Search over number of layers for a specified minimum direct gap of SnSeS (P3m1)

The question is at which number of layers the minimum direct gap of SnSeS (P3m1) reaches 1.317 eV, within 0.040 eV. Calculations with r2SCAN+D3(BJ) in VASP are used to answer it. The crystal structures were relaxed beforehand with PBE+D3(BJ). Only the settings 1, 2, 3 and 5 layers were available for the calculations.

Starting at 1 layer, the calculation yielded 1.686 eV.

Because the first run was made at the extreme setting and its result was too high, the search can proceed in one direction only. The run at 3 layers followed and gave 1.318 eV. The target is reached at 3 layers, with 1.318 eV, after two runs.